Which of the crystals that contain gallium has the wanted elastic constant C44?

Our aim was to find a candidate among 14 crystals that contain gallium with an elastic constant C44 within 4.00 GPa of 21.96 GPa. The calculations were done one crystal at a time in UPET 0.3.1 with PET-OMAD-S. For each candidate, the volume per atom is known from previous calculations:

| candidate | structure | volume per atom (Å³) |
|---|---|---|
| GaAgTeSe | P3m1 | 22.06 |
| AlGa3Sb4 | P-4m2 | 28.67 |
| La2ScGa9 | P-3m1 | 19.75 |
| GaIn3Cd2O8 | R-3m | 13.27 |
| Ga7Sb3As4 | R3 | 25.03 |
| AlGa2As2P | P3m1 | 21.90 |
| BaAlGa | P-6m2 | 28.87 |
| Ga5AsP2N2 | R3m | 16.85 |
| AlGaCo2 | Heusler | 11.33 |
| Al6GaBN8 | P-42m | 9.95 |
| GaPt6Pb | P4/mmm | 15.81 |
| GaIn4As5 | R3m | 27.19 |
| Al4Ga2As5N | P3m1 | 20.82 |
| Ga4Sb3P | P-43m | 26.17 |

Our choice was guided by earlier results for crystals that contain gallium, where those with a larger volume per atom mostly have a lower elastic constant C44.

We started with Ga4Sb3P, which gives 39.08 GPa.

This is too high, so next we tried a crystal with a larger volume per atom: AlGa3Sb4, whose volume per atom is 28.67 Å³. It gives 35.57 GPa.

The result is too high. BaAlGa, with a volume per atom of 28.87 Å³, is a candidate with a larger volume per atom, and it gives 21.66 GPa.

This matches 21.96 GPa within the tolerance, so the search is over.